Tuning the in-plane stress of LaYCuO4 (Aem2) through the biaxial strain in the (010) plane

The in-plane stress of LaYCuO4 (Aem2) should come to 2.9 GPa, within 0.5 GPa. The question is which biaxial strain in the (010) plane achieves this, and MACE-MPA-0 calculations in MACE settle it. Runs were possible at a fixed set of values, namely -2.4, -1.2, +1.2 and +2.4 %.

At +2.4 %, the first calculation yields 5.0 GPa. So far the value is too high. Physics tells us that more stretching needs more tensile stress. That points the search toward +1.2 %. The run there gives 2.6 GPa. The value falls within the tolerance. With two runs, the search is complete. Interpolating between the calculated points gives about +1.35 % for exactly 2.9 GPa.